For SiSn3O8 (R-3), find the biaxial strain in the (0001) plane that gives a strain normal to the plane of -0.52 %, to within 0.05 %. You compute each setting with MACE-MPA-0 in MACE. You can run the calculation only at -1, -0.5, +0.5 and +1 %.

The first run, at -1 %, gives 0.55 %. The current value is too high. From physics we know that a crystal that is stretched in a plane usually gets thinner across it, so +0.5 % is the sensible next choice. It yields -0.27 %.

From a linear estimate, the target lies at about +0.96 %. You run the nearest setting, +1 %, which gives -0.53 %. That meets the target within the tolerance. The search ends here, after three runs.